The target was a volume per atom of 32.0 Å³ for CdHgTeSe (Pmm2), within 0.2 Å³, reached by varying the share of Te replaced by S. The calculations used PBE in VASP. Runs were possible only at 0, 25, 50, 75 and 100 %.

The first run, at 75 %, gave 29.6 Å³.

Since the result was too low and the direction was not yet known, a run at 25 % was added. It returned 32.1 Å³. As this lay within the tolerance, the search stopped here, having used two runs.